For 10 crystals of space group R-3m, the mean nearest-neighbour distance is computed candidate by candidate with LDA in SIESTA until one reaches 2.39 Å within 0.04 Å.

Known values of mean atomic mass for all candidates are as follows.

| candidate | mean atomic mass (u) |
|---|---|
| Na3LiO2 | 17.98 |
| Sb2Se3 | 96.09 |
| TiGe | 60.25 |
| As2Se3 | 77.35 |
| Pb3P2O8 | 62.43 |
| RuMo | 98.51 |
| Bi2Se3 | 130.97 |
| NiTe | 93.15 |
| Bi2Te2S | 141.04 |
| ZrWC2 | 74.77 |

The selection is guided by earlier results for crystals of space group R-3m: in these, mean atomic mass and mean nearest-neighbour distance mostly increase together. For Pb3P2O8, the first candidate, the calculated mean nearest-neighbour distance is 1.76 Å. The value falls short of the target. Bi2Se3, whose mean atomic mass is higher at 130.97 u, is calculated next. It gives 2.91 Å. From a linear fit to the last two results, the target corresponds to a mean atomic mass near 99.98 u. RuMo, at 98.51 u, is calculated next: 2.72 Å. Since the result is too high, the next candidate has a lower mean atomic mass. ZrWC2, with 74.77 u, gives 2.21 Å. Assuming a straight line through the last two results, the target lies at a mean atomic mass of about 83.15 u. As2Se3 (77.35 u) is closest and yields 2.68 Å. The search concludes with a negative result. From the values obtained and the guiding rule, the mean atomic mass of the sought crystal is bounded by 74.77 u and 77.35 u. No untried candidate falls between these bounds. The closest result, 2.21 Å, was obtained for ZrWC2, after five runs in total.